**On the choice of share of S replaced by Se that gives SnS2 (R-3m) a desired mean nearest-neighbour distance**

This section follows a search for the share of S replaced by Se that gives SnS2 (R-3m) a mean nearest-neighbour distance of 2.6388 Å, within 0.0070 Å, the mean nearest-neighbour distance being calculated with MACE-MPA-0+D3(BJ) in MACE. The calculations, however, can be carried out only at the settings 0, 33.3, 66.7, 91.7 and 100 %, and the answer must therefore be sought among these values.

The search opens with a run at 100 %, which gives 2.7219 Å. The search began at an end of the available settings, where the result proved too high. With every remaining option on the opposite side, the natural next step was 66.7 %, and it produced 2.6436 Å. This meets the target 2.6388 Å within the tolerance, which concludes the search after two runs.